At which share of Se replaced by S does the formation energy of AlGaIn2Se6 (R3) come to -0.60 eV/atom, to within 0.01 eV/atom? This is answered here by PBE calculations using SIESTA 5.4.2. Calculations are available only at the settings 0, 33.3, 50, 83.3 and 100 %.

The first run, at 100 %, gives -0.68 eV/atom. At the outermost setting used in the first run, the value came out too low, which leaves only the settings on one side. Of these, 83.3 % is taken next and gives -0.66 eV/atom. From a straight line through the two latest points, the target is expected at about 33 %. A run at 33.3 %, the nearest possible setting, gives -0.60 eV/atom. With this result inside the tolerance, the search is complete after three runs.